The aim is a density of 6.943 g/cm³, within 0.100 g/cm³, among 8 crystals that contain carbon. Each candidate gets its own r2SCAN calculation in VASP 6.6.1. Known mean atomic mass for all candidates:

| candidate | mean atomic mass (u) |
|---|---|
| CdSb2C (I-42d) | 91.99 |
| CdSb2C (P-4m2) | 91.99 |
| TaC (rock salt) | 96.48 |
| GaC (wurtzite) | 40.87 |
| Ti3C2 (P-6m2) | 33.52 |
| Cd3C2 (P-3m1) | 72.25 |
| ZrC (CsCl type) | 51.62 |
| Mo2C (Pbcn) | 67.97 |

Within crystals that contain carbon, earlier results mostly pair a higher mean atomic mass with a higher density. The selection follows this. GaC is calculated first and gives 5.377 g/cm³. Below target, so the next pick is ZrC, whose mean atomic mass, 51.62 u, is higher. Result: 6.913 g/cm³. This is the crystal we were looking for, so the search stops here.